Which crystal to pick among crystals of space group I-4m2 for a target shear modulus

We looked for a crystal among 13 crystals of space group I-4m2 whose shear modulus is 51.9 GPa, within 2.0 GPa, calculating one candidate at a time using PET-OMat-S+D3(BJ) in UPET.

Below, each candidate is listed with its volume per atom as found in earlier calculations.

```
candidate   volume per atom (Å³)
Cd2HgTe3                   34.89
CdHg4Te5                   35.09
Al2BAsP2                   17.80
In2CuAsTe2                 29.38
Al2GaP2N                   16.25
GaIn2Sb3                   32.89
GaIn2As3                   26.65
Mg3TeSe2                   28.10
Al2InAs2P                  23.56
GaIn2N3                    14.24
Al6GaAs7                   22.80
GaIn2P3                    23.67
Al5Sb2P3                   23.46
```

Among crystals of space group I-4m2, a larger volume per atom has mostly gone with a lower shear modulus in earlier results, and the search uses this.

1. The search begins with Al6GaAs7, which gives 39.7 GPa.
2. The result lies below the target. We therefore moved to a smaller volume per atom and tried Al2GaP2N (16.25 Å³), which gives 61.3 GPa.
3. Drawing a straight line through the two most recent results gives a volume per atom of roughly 19.10 Å³. Among those left, Al2BAsP2 (17.80 Å³) is nearest, and its result is 52.5 GPa.

That settles it. This crystal is the one looked for, after three runs in total.